Searching crystals that contain gallium for a given band gap

Among 12 crystals that contain gallium, which one has a band gap of 0.74 eV to within 0.05 eV? I find out by calculating candidates one by one with PBE, in ABINIT.

Each candidate's mean atomic mass is given below. These values are known before the search starts.

<table>
<tr><th>candidate</th><th>structure</th><th>mean atomic mass (u)</th></tr>
<tr><td>GaBiN2</td><td>P3m1</td><td>77</td></tr>
<tr><td>AlGa5As6</td><td>C222</td><td>69</td></tr>
<tr><td>Al2GaN3</td><td>P3m1</td><td>28</td></tr>
<tr><td>Ga4SbP3</td><td>Amm2</td><td>62</td></tr>
<tr><td>ScAlGaBP4</td><td>P1</td><td>35</td></tr>
<tr><td>Al5GaSbP5</td><td>Cm</td><td>40</td></tr>
<tr><td>Ga3InAs3P</td><td>Pmm2</td><td>72</td></tr>
<tr><td>AlGa2SbN2</td><td>P3m1</td><td>53</td></tr>
<tr><td>AlGa2SbP2</td><td>Cm</td><td>58</td></tr>
<tr><td>CaGaGeH</td><td>P3m1</td><td>46</td></tr>
<tr><td>Al4GaInN6</td><td>P3m1</td><td>31</td></tr>
<tr><td>GaIn2Sb2As</td><td>P3m1</td><td>103</td></tr>
</table>

Among crystals that contain gallium, a higher mean atomic mass has mostly gone with a smaller band gap in earlier results. I let this guide which candidate to try. I start with GaBiN2 and obtain 0.00 eV. The value falls short of the target. Next comes AlGa2SbP2, with a lower mean atomic mass of 58 u, and it gives 0.76 eV. This is the crystal I was looking for.